At which biaxial strain in the (0001) plane does the density of states near the Fermi level of YOs2 (P6_3/mmc) reach 0.85 states/eV per atom, within 0.01 states/eV per atom? Calculations with PBEsol in SIESTA 5.4.2 answer this. Runs are available only at -4.5, -3, -1.5 and 0 %.

First result: 0.76 states/eV per atom, at −3 %. This falls short of the target, but a single run cannot show the direction. At 0 %, the second run yields 0.94 states/eV per atom. A straight line through the last two runs reaches the target near −1.5 %. The nearest available setting, −1.5 %, gives 0.85 states/eV per atom. The result is within tolerance, which ends the search after three runs.